We seek the biaxial strain in the (0001) plane that brings the band gap of GaInTeSe (R3m) to 1.05 eV. The tolerance is 0.02 eV. Calculations use r2SCAN in VASP 6.6.1. Structural relaxation was done separately, with PBE+D3(BJ). Calculations are available only at -3, -1.5, 0, +1.5 and +3 %.

The first run, at 0 %, gives 0.76 eV. The result is too low. To find the direction, we run at -1.5 % and obtain 0.98 eV. Still short of the target. A run further on, at -3 %, yields 1.10 eV. No setting meets the tolerance. The target of 1.05 eV lies between the results for -3 % and -1.5 %, two neighbouring settings. The closer one is -3 %, with 1.10 eV. A straight line between the two results reaches the target near -2.4 %.